# Selecting from crystals that contain magnesium by volume per atom

Target: a volume per atom of 12.31 Å³ within 0.60 Å³, among 12 crystals that contain magnesium. Each candidate is calculated in turn with vdW-DF-cx in SIESTA. Candidates and their known mean atomic mass:

\begin{tabular}{lr}
\hline
candidate & mean atomic mass (u) \\
\hline
Mg2Ge (antifluorite) & 40.4 \\
Ca2MgTe3 (Cc) & 81.2 \\
MgAu (CsCl type) & 110.6 \\
NaLaMgMoO6 (F-43m) & 37.8 \\
MgSiN2 (Pna2\_1) & 20.1 \\
MgSiN2 (I-42d) & 20.1 \\
MgCuSeS (P3m1) & 49.7 \\
Mg2Sn (antifluorite) & 55.8 \\
MgZnSeS (R3m) & 50.2 \\
Mg2Co3O5 (I-4m2) & 30.5 \\
LiMgCd (half-Heusler) & 47.9 \\
MgZn2O3 (Imm2) & 33.8 \\
\hline
\end{tabular}

In earlier results for crystals that contain magnesium, mean atomic masses and volumes per atom mostly rise together: a higher mean atomic mass usually means a larger volume per atom. This guides the choice. The first candidate, Mg2Ge, gives 22.16 Å³. The result is too high, which points to a lower mean atomic mass. The next candidate is therefore MgSiN2 (Pna2_1), with a mean atomic mass of 20.1 u, and it gives 10.90 Å³. Since the target is undershot, the next candidate is Mg2Co3O5, whose mean atomic mass is higher at 30.5 u, and it returns 11.42 Å³. Since the result falls short, the next pick has a higher mean atomic mass: MgZn2O3 at 33.8 u, yielding 12.08 Å³. This crystal is the one looked for, and the search ends here.